For GaIn2As3 (Imm2), the share of In replaced by Al is varied until the volume per atom reaches 26.6 Å³ within 0.2 Å³. All runs use MACE-MPA-0 in MACE 0.3.16. Only the settings 0, 25, 50, 75 and 100 % are supported for runs.

Starting at 75 %, the run returns 24.4 Å³. Too low, but a single run cannot show which way to move. The second run, at 25 %, yields 26.6 Å³. The result matches the target 26.6 Å³ within the tolerance, so no further runs are needed.